## Finding the biaxial strain in the (111) plane that gives MgS (rock salt) a wanted band gap

We look for the biaxial strain in the (111) plane that brings the band gap of MgS (rock salt) to 2.453 eV, allowing a deviation of 0.010 eV. The runs are PBEsol calculations carried out in VASP. Here the available settings are 0, +0.75, +1.5 and +2.25 %, and results exist for no others.

At 0 %, the first run gives a value of 2.735 eV.

We started at one end of the available settings, and the value there is too high. Only the settings on the opposite side can help, so the next run uses +1.5 % and yields 2.543 eV.

A linear estimate based on the last two runs gives about +2.20 %. The nearest possible setting, +2.25 %, yields 2.447 eV.

That is close enough to the target, and the search is complete after three runs.